# Matching a required elastic constant C13 within a set of crystals of space group P6_3/mmc

The objective was an elastic constant C13 of 79.08 GPa, within 4.00 GPa, from one of 9 crystals of space group P6_3/mmc. Candidates were calculated one after another in MACE 0.3.16 with MACE-MPA-0. Earlier calculations had given the following values of mean nearest-neighbour distance for the candidates.

\begin{tabular}{lr}
\hline
candidate & mean nearest-neighbour distance (Å) \\
\hline
GaRu3 & 2.66 \\
LuAl3 & 2.82 \\
GdScIn & 3.13 \\
GdTlHg & 3.09 \\
AlInCu2O5 & 1.97 \\
Ru2P3 & 2.32 \\
Al & 2.84 \\
SrSnPb & 3.15 \\
GaInO3 & 2.02 \\
\hline
\end{tabular}

Previous results for crystals of space group P6_3/mmc had shown that a larger mean nearest-neighbour distance was mostly accompanied by a lower elastic constant C13, and the next pick was based on this.

Run one was done for GdTlHg and gave 25.94 GPa. Too low. The next candidate, GaRu3, had a smaller mean nearest-neighbour distance (2.66 Å) and gave 192.59 GPa. A straight line through the last two results put the target at a mean nearest-neighbour distance of about 2.95 Å. Of the remaining candidates, Al came nearest (2.84 Å) and gave 58.34 GPa. By linear estimate, the target corresponded to a mean nearest-neighbour distance of about 2.81 Å. LuAl3 was the closest remaining match at 2.82 Å and gave 65.46 GPa. The search was closed after four runs with no crystal found. The guiding rule and the results placed the required mean nearest-neighbour distance between 2.66 Å and 2.82 Å. No remaining candidate had a mean nearest-neighbour distance in that interval. The nearest value recorded was 65.46 GPa, for LuAl3.